Finding the strain along [0001] under uniaxial stress that gives Al6CoCu2Ag (P3m1) a target uniaxial stress

The aim was a uniaxial stress of -4.4 GPa for Al6CoCu2Ag (P3m1), to within 0.4 GPa, by adjusting the strain along [0001] under uniaxial stress. The calculations used PBEsol in VASP. Calculations can only be run at the following settings: -1.6, -0.8, +0.8 and +1.6 %.

At +0.8 %, the calculation gives 1.9 GPa.

At this point the result is too high. It is known that more stretching needs more tensile stress, so the search moves to -1.6 %. This gives -4.3 GPa. This lies within the tolerance, so the search ends here.